Searching among magnesium-doped crystals that contain nitrogen for a target substitution energy

The question is which of 8 magnesium-doped crystals that contain nitrogen reaches a substitution energy of -2.6 eV, to within 0.2 eV. Each candidate is calculated in turn using SevenNet-0 in SevenNet 0.13.0. Earlier calculations provide the distance to the site's neighbours of each candidate, as listed below.

```
candidate  crystal structure                                                              defect  mean distance to neighbours (Å)
AlGa2N3                I-4m2                                          Mg-doped, cell of 30 atoms                             2.05
Al5InN6                 P3m1                                          Mg-doped, cell of 48 atoms                             2.05
GaAlN2                Pmc2_1                                          Mg-doped, cell of 32 atoms                             2.05
Al2In2PN3               Pmm2                                          Mg-doped, cell of 32 atoms                             2.11
Cu3Ag3N2               P-4m2                                          Mg-doped, cell of 32 atoms                             2.06
InN              zinc blende                                          Mg-doped, cell of 32 atoms                             2.12
YSc2N3                  Pmmm                                          Mg-doped, cell of 24 atoms                             2.31
ScInN2                  R-3m  Mg-doped, −2% biaxial strain in the (0001) plane, cell of 28 atoms                             2.29
```

The next candidate was chosen using a trend from earlier results for magnesium-doped crystals that contain nitrogen: a larger distance to the site's neighbours mostly goes with a lower substitution energy.

For the first candidate, Mg-doped GaAlN2, the result is 2.2 eV.

Since the value is too high, the next candidate is Mg-doped ScInN2, with a larger distance to the site's neighbours of 2.29 Å. Its result is -2.7 eV.

This crystal meets the target within the tolerance, which ended the search after two runs.